The aim was to find the thickness of a film with (100) faces at which the electron affinity of Sc4AlN5 (I4/m) reached 2.4 eV within 0.1 eV. This was determined from PBEsol calculations in the unnamed plane-wave code. The grid of settings comprised 3.5, 6.9, 10.4 and 13.9 Å only.

The initial setting was 13.9 Å, giving 3.3 eV. Since the result from the extreme setting used first was too high, all remaining candidates lay on one side of it. The run with 10.4 Å followed and yielded 3.2 eV.

The target had not yet been reached, although the last step went the right way, so the next run was made at 3.5 Å, with the result 2.4 eV. The result met the target of 2.4 eV within the tolerance, so no further runs were made.